The target was a band gap of 2.081 eV, within 0.100 eV, among 14 crystals that contain zinc. Calculations used HSE06 in VASP, one candidate at a time. Earlier calculations had already given the mean nearest-neighbour distance for every candidate. These values are shown in the table.

```
candidate,mean nearest-neighbour distance (Å)
Zn2GaPN4 (I-4),1.78
ZnHg2PbS4 (R3m),2.53
ZnGeN2 (R-3m),2.07
ZnAlPSe (R3m),2.38
ZnGeSb2 (I-42d),2.65
ZnTe (zinc blende),2.66
Zn2Cd2SeS3 (R3m),2.45
ZnGeAs2 (I-42d),2.45
CsZnP (P-6m2),2.84
MgZnS2 (P-4m2),2.38
Zn2GeSnP4 (I-4),2.37
MgZnSe2 (Pmc2_1),2.50
ZnSiN2 (R-3m),1.98
ZnAgPO4 (I-4),1.72
```

Earlier data on crystals that contain zinc linked a larger mean nearest-neighbour distance with a smaller band gap in most cases. This relation, limited to crystals that contain zinc, directed the search.

Candidate 1, MgZnS2, gave a band gap of 3.789 eV.

Above target, so the search moved to a larger mean nearest-neighbour distance: CsZnP (2.84 Å) gave 1.463 eV.

A linear estimate from the last two results placed the target near a mean nearest-neighbour distance of 2.72 Å. The closest candidate left was ZnTe, at 2.66 Å, which gave 2.167 eV.

This crystal met the target, so the search stopped here.